## Finding the strain along [11-20] under uniaxial stress at which HfCo6Si3Ge3 (P-6m2) has the wanted volume per atom

The question for HfCo6Si3Ge3 (P-6m2) is at which strain along [11-20] under uniaxial stress its volume per atom reaches 12.167 Å³, within 0.010 Å³. We answer it with PBEsol calculations in GPAW 26.7.0. We can run the calculation at -1.5, -0.75, 0, +0.75 and +1.5 %, but not at settings between these values.

At 0 %, the starting point, the result is 12.276 Å³.

Our current value was too high. Physics helps here: stretching a crystal usually gives it more volume. That fixes the side of the next setting, −0.75 %, and the run there gave 12.225 Å³.

Taking a straight line through the last two runs, we expect the target near −1.60 %. The run at −1.5 %, the nearest setting available, gives 12.173 Å³.

That result falls inside the tolerance, and the search ends after three runs.